Task: find the biaxial strain in the (001) plane at which KLaSn2O6 (P4/mmm) has a density of 6.248 g/cm³ (tolerance 0.010 g/cm³). Method: r2SCAN, in VASP. Runs can be made only at 0, +0.8, +1.6 and +2.4 %.

The first run is at 0 % and gives 6.325 g/cm³. The value so far is too high. Since stretching a crystal usually lowers its density, the next setting is +1.6 %, on the side this indicates. It gives 6.184 g/cm³. By a straight line through the last two points, the target lies at about +0.87 %. Next run at +0.8 %, the nearest possible setting, gives 6.255 g/cm³. That meets the target of 6.248 g/cm³ within the tolerance, so no further run is needed.